## Formation energy across crystals that contain magnesium: a search for a target value

Which of 11 crystals that contain magnesium has a formation energy of -0.711 eV/atom, within 0.070 eV/atom? We calculate the formation energy candidate by candidate with vdW-DF-cx in SIESTA. For each candidate, the volume per atom is known from earlier calculations. The table lists these values.

```
candidate       structure  volume per atom (Å³)
MgSe            rock salt                 20.99
MgSiN2              I-42d                 10.85
MgCuSb           P6_3/mmc                 20.32
MgSnTeSe           P4/mmm                 27.21
MgZnO2               Fmm2                 12.18
Mg5CdSe6             P3m1                 27.10
MgZn4Se2S3            R3m                 22.06
MgSe          zinc blende                 27.08
Mg4ZnCdAs4             Pm                 21.19
MgZnAl2Ga2O8         Imm2                 10.21
Mg2Zn3O5            I-4m2                 12.12
```

For crystals that contain magnesium, earlier results link a larger volume per atom with a higher formation energy in most cases. The next choice relies on this.

For Mg2Zn3O5, the first candidate, we obtain a formation energy of -2.153 eV/atom. The result lies below the target. We move to a larger volume per atom and choose MgSe (zinc blende) (27.08 Å³), which yields -1.295 eV/atom. To raise the result, we pick MgSnTeSe, whose volume per atom is larger at 27.21 Å³. The calculation gives -0.706 eV/atom. This crystal matches the target of -0.711 eV/atom, and the search stops after three runs.